This entry looks for a minimum direct gap of 0.96 eV, to within 0.20 eV, among 10 films that contain silicon, calculating one candidate at a time with PBEsol in GPAW. From earlier runs, the mean nearest-neighbour distance of each candidate is as follows.

```
candidate        crystal structure                             film  mean nearest-neighbour distance (Å)
Y2Si2O7(110)                  C2/m                           10.7 Å                                 1.74
Ti2SiO3(11-20)                   –           8 Å, Si at the surface                                 1.99
Si2GeC(100)                 Pmn2_1                           10.1 Å                                 2.00
ZnSiP2(11-20)                  R3m                            7.6 Å                                 2.23
Si3F(111)                        –  9 Å, H-capped, F at the surface                                 1.99
CsRbSiI5Br(010)               Imm2                           11.9 Å                                 2.86
Si7C(11-20)                   P3m1                            3.6 Å                                 2.10
SiGe5C2(11-20)                P3m1                            3.6 Å                                 2.05
SiO2(100)                   rutile                           14.7 Å                                 1.76
SrCaSi(010)                   Pnma                            9.8 Å                                 2.98
```

Among films that contain silicon, a larger mean nearest-neighbour distance has mostly gone with a smaller minimum direct gap in earlier results, so the choice is made with that in mind.

For Y2Si2O7(110), the first candidate, the calculated minimum direct gap is 4.28 eV.

Too high. Next is CsRbSiI5Br(010), which has a larger mean nearest-neighbour distance (2.86 Å), giving 0.33 eV.

Since this falls short, a candidate with a smaller mean nearest-neighbour distance is chosen: Si7C(11-20) (2.10 Å), which returns 0.76 eV.

Found it. This crystal meets the tolerance after three runs.